Using PBE in VASP, I calculate the volume per atom of 14 crystals that contain cobalt one by one until one comes to 22.4 Å³, within 0.5 Å³. The following table gives the known mean atomic mass of every candidate.

\begin{tabular}{lrr}
\hline
candidate & structure & mean atomic mass (u) \\
\hline
AlGaCo2Cu2As2 & Pm & 61.44 \\
La3CoNi2Hg & Cmcm & 113.38 \\
MnGaCo2C & P4/mmm & 50.91 \\
NbMnAlCo & F-43m & 58.44 \\
Zr2Co3Pd3 & P6\_3/mmc & 84.81 \\
Tm2Co6Ge3 & P-62m & 82.67 \\
Tm2In8Co & P4/mmm & 119.58 \\
MgCo6P4 & P-6m2 & 45.62 \\
LaFe3CoB & P6/mmm & 62.70 \\
CoPtF4 & Cmmm & 55.00 \\
Y2Co17C & C2/m & 59.58 \\
Mn2Co21B6 & Fm-3m & 48.70 \\
Co3IrSi4 & R3 & 60.17 \\
AlCo2Ag2As & P3m1 & 72.58 \\
\hline
\end{tabular}

Earlier results for crystals that contain cobalt show that those with a higher mean atomic mass mostly have a larger volume per atom. I use this to choose the next candidate.

My first calculation is for MnGaCo2C, which gives 10.7 Å³. Too low. The next candidate should have a higher mean atomic mass, so I pick Tm2In8Co (119.58 u), which gives 23.2 Å³. By a straight line through the two latest results, the target should lie at a mean atomic mass near 115.19 u. The remaining crystal closest to this is La3CoNi2Hg (113.38 u). Its result is 22.2 Å³. With this result I have found the crystal I was looking for.